We seek, among 9 crystals of three elements, a crystal whose volume per atom is 22.04 Å³, to within 0.70 Å³. Candidates are calculated one after another with PBEsol in VASP.

The following table gives the known mean atomic mass of each candidate.

```
candidate,structure,mean atomic mass (u)
Ca3MgO4,Pmmm,26.07
WSe3O12,R-3,38.30
LiAg3Br4,Pm-3m,81.27
GaCuS2,Ama2,49.35
TiSi3C4,P3m1,22.52
Fe3PdIr3,R3,121.52
Sr4Te3Se,Pm-3m,101.53
ScAlP2,P3m1,33.47
In6As5P,Cm,91.21
```

Earlier work on crystals of three elements shows a common tendency. Those with the higher mean atomic mass mostly also have the larger volume per atom. The next candidate is chosen with this in mind. Starting with GaCuS2, we obtain 18.37 Å³. The next candidate, LiAg3Br4, has a higher mean atomic mass of 81.27 u, since the last result was too low. It gives 22.48 Å³. The tolerance is satisfied. The search ends with this crystal.